Problem: among 9 crystals that contain barium, find one with a Young's modulus within 5.00 GPa of 100.48 GPa. Method: PET-OMat-S, in UPET, calculating one candidate after another. For each candidate, the volume per atom is available from earlier calculations, as listed here.

```
candidate            volume per atom (Å³)
Ba2Mg3Hf2Co2 (P2/m)                25.098
BaSrRu2O6 (Fm-3m)                  12.919
BaSrPCl (P4/mmm)                   32.185
Ba3MoO6 (C2/m)                     17.498
BaZn3Ga (I4mm)                     22.764
Ba2LaVO6 (I4/m)                    15.618
Ba2InPO6 (P4/mmm)                  13.799
BaO (rock salt)                    22.079
KBaAl2Au2 (Cm)                     26.861
```

Earlier calculations on crystals that contain barium show that the Young's modulus mostly decreases as the volume per atom increases. This rule, which we apply only to crystals that contain barium, guides the choice.

For the first candidate, Ba3MoO6, we obtain a Young's modulus of 54.05 GPa. Since the value is too low, we look for a smaller volume per atom. BaSrRu2O6, at 12.919 Å³, gives 175.90 GPa. The linear estimate from the last two results is a volume per atom of about 15.753 Å³. We take Ba2LaVO6, whose volume per atom of 15.618 Å³ is nearest, and obtain 99.63 GPa. The result fits the target of 100.48 GPa, so this is the crystal we wanted. In all, the search took three runs.